Aim of this series: pick out, from 14 crystals that contain gallium, a crystal with a formation energy of −1.2734 eV/atom within 0.0500 eV/atom, calculating one candidate at a time with LDA in VASP 6.6.1.

The volume per atom of each candidate was already known from earlier calculations:

```
candidate     structure  volume per atom (Å³)
GaRu3            I4/mmm                 13.25
GaIn3Te4          I-42m                 28.54
Ga4PN3            P-43m                 13.00
Ga3PO7              R3m                 10.82
GaInAsP             R3m                 23.46
AlGaIn2Sb4         Pmm2                 30.87
AlGaInN3           P2_1                 11.96
GaIn2N3            P3m1                 13.75
GaIn3N4           P-43m                 14.01
Al3Ga3Sb5P         P3m1                 26.80
RbGaCuAs2         P-4m2                 25.10
Al3Ga5Sb4As4         Cm                 25.13
ScAlGa2S6            R3                 18.06
Al4GaInN6          P3m1                 11.17
```

Previous results for crystals that contain gallium had shown that the formation energy was mostly higher where the volume per atom was larger. This was used to pick candidates. The search began with GaRu3. Result: 0.0146 eV/atom. Too high, so a crystal with a smaller volume per atom was taken next: Ga3PO7 (volume per atom 10.82 Å³). It gave −2.3737 eV/atom. Fitting a straight line to the last two results pointed to a volume per atom of about 11.94 Å³. Next was AlGaInN3, with 11.96 Å³, the nearest available. Result: −0.9086 eV/atom. To bring the value down toward the target, a smaller volume per atom was tried: Al4GaInN6, at 11.17 Å³, which gave −1.2682 eV/atom. The value fell within the tolerance, so the search ended with this crystal.